PBEsol calculations with Quantum ESPRESSO locate the pressure giving CaC2 (I4/mmm) a lattice parameter a of 3.7030 Å (tolerance 0.0200 Å). The accessible settings are restricted to 0, 5, 10, 15 and 20 GPa.

The run at 0 GPa returns 3.8178 Å.
With the value too high, the next step follows from physics: pressure usually shortens the lattice parameters. Hence 5 GPa, giving 3.7080 Å.
This meets the target of 3.7030 Å within tolerance, ending the search after two runs.